# On the dependence of the volume per atom of AlB3Sb4 (P-43m) on share of Sb replaced by As

At which share of Sb replaced by As does the volume per atom of AlB3Sb4 (P-43m) reach 17.95 Å³, within 0.20 Å³? Calculations with PBEsol in GPAW 26.7.0 are used to answer this. Calculations are available at 0, 25, 50, 75 and 100 % and at no other settings.

We begin at 100 %, where the calculation yields 15.89 Å³.

The first run was placed at one end of the range of settings, and its result came out too low. Only settings on one side are left to try, so the search moves to 50 %, which gives 18.08 Å³.

That is close enough to the target of 17.95 Å³, so no further run is needed.